**Ba2HfTiO6 (P4/mmm): adjusting biaxial strain in the (001) plane to reach a chosen mean nearest-neighbour distance**

We want to find the biaxial strain in the (001) plane at which the mean nearest-neighbour distance of Ba2HfTiO6 (P4/mmm) reaches 2.1633 Å, within 0.0010 Å. To answer this, we run calculations with HSE06 in the unnamed code. The calculations are possible at -1.5, -0.75, 0, +0.75 and +1.5 % and at no other setting.

The search starts at 0 %, where the result is 2.1683 Å. So far the result is too high. We know that stretching a crystal usually moves its atoms apart. This points to −0.75 %, which yields 2.1626 Å. The search stops here, with two runs in total, because this value matches 2.1633 Å closely enough.